Among 12 crystals that contain lead, we look for a minimum direct gap of 2.297 eV within 0.100 eV, computing each candidate with optB86b-vdW in VASP 6.6.1. A relaxation with PBEsol precedes these calculations and fixes the structures. For each candidate we already know the mean atomic mass, given below:

| candidate | structure | mean atomic mass (u) |
|---|---|---|
| Hg3Pb2Te5 | I-4m2 | 165 |
| CsPbBr3 | Pnma | 116 |
| Pb5TeSe4 | C2/m | 148 |
| CaTi2PbO6 | R3m | 44 |
| Hg3Pb2Se5 | I-4m2 | 141 |
| ZrTiPb2O6 | Pmm2 | 65 |
| PbCl2 | Pnma | 93 |
| ScPb2BiO6 | P4/mmm | 76 |
| PbS | rock salt | 120 |
| ScTaPb2O6 | P4/mmm | 74 |
| CaZr2PbO6 | P4/mmm | 53 |
| ZrTiPb2O6 | I4/m | 65 |

Among crystals that contain lead, a higher mean atomic mass has mostly gone together with a smaller minimum direct gap in earlier results, and the search makes use of this.

We start with ScTaPb2O6. The calculation gives 2.054 eV. The result lies below the target. We move to a lower mean atomic mass and choose ZrTiPb2O6 (Pmm2) (65 u), which yields 2.328 eV. That is within the tolerance, so the search has found its crystal.